Search over share of Ti replaced by Ge for a chosen volume per atom of TiO2 (P6_222)

The task is to find the share of Ti replaced by Ge at which the volume per atom of TiO2 (P6_222) reaches 17.66 Å³, within 0.20 Å³. Calculations with PBEsol in Quantum ESPRESSO 7.5 answer this. Calculations are available only at 0, 33.3, 66.7 and 100 %.

Run 1 is at 0 % and gives 19.57 Å³.

The first run used an extreme setting. Its value was too high. Only settings on one side remain. The next run uses 33.3 %. It gives 18.71 Å³.

A linear estimate gives about 74 %. The run is made at 66.7 %, as close as the settings allow. The result is 17.63 Å³.

The result matches the target of 17.66 Å³ within the tolerance. No further run is needed.

The following table repeats the runs from the text. Their order matches the order in which they were made.

```
share replaced (%)  volume per atom (Å³)
0                                  19.57
33.3                               18.71
66.7                               17.63
```